Calculations with r2SCAN in VASP were run to find the strain along [010] under uniaxial stress that brought the uniaxial stress of La2Al4Cu3Ag3 (Amm2) to 0.863 GPa within 0.200 GPa. Runs were possible only at -1.6, -0.8, +0.8 and +1.6 %.

A first calculation at -1.6 % returned -1.916 GPa.
Because more stretching needs more tensile stress, and because the value so far was too low, the search continued with -0.8 %. This run gave -0.924 GPa.
A straight line through the last two runs reached the target at about +0.64 %. The nearest available setting was +0.8 %, which gave 0.864 GPa.
The result met the target of 0.863 GPa within the tolerance, so no further runs were made.